Among 11 crystals that contain germanium, we looked for a crystal with a density of 5.201 g/cm³, within 0.400 g/cm³. Each candidate was calculated separately with MACE-MPA-0 in MACE.

The mean atomic mass of each candidate was already known and is listed below.

```
candidate,mean atomic mass (u)
Ge2SnN4 (P2_1/m),45.7
Pt6Si2Ge (P31m),144.4
Al2Ge2O7 (C2/c),28.3
K2GeAs2 (Ibam),60.1
SiGe (Amm2),50.4
Ti4Si3Ge (R3),43.5
Si2Ge3Pb (C222),80.2
LaIrGe3 (I4mm),109.8
NiPd3Pt2Ge3 (Pm),109.6
GeS2 (P4_12_12),45.6
ZrNbGe2S8 (Immm),48.8
```

Earlier results for crystals that contain germanium showed that those with a higher mean atomic mass mostly had a higher density, and this guided the choice of candidates.

The calculation for the first candidate, NiPd3Pt2Ge3, gave 12.108 g/cm³. Since the value was too high, the next candidate had a lower mean atomic mass. This was ZrNbGe2S8, with a mean atomic mass of 48.8 u, and it gave 3.844 g/cm³. A straight line through the last two results put the target at a mean atomic mass of about 58.8 u. Of the candidates left, K2GeAs2 came nearest, at 60.1 u, and it gave 3.181 g/cm³. Against expectation from the rule of thumb, the value for K2GeAs2 moved away from the target, so other factors besides mean atomic mass played a part. The search was continued. Since the value was too low, the next candidate had a higher mean atomic mass. This was Si2Ge3Pb, with a mean atomic mass of 80.2 u, and it gave 5.438 g/cm³. That result matched 5.201 g/cm³ within the tolerance, so the search stopped after four runs.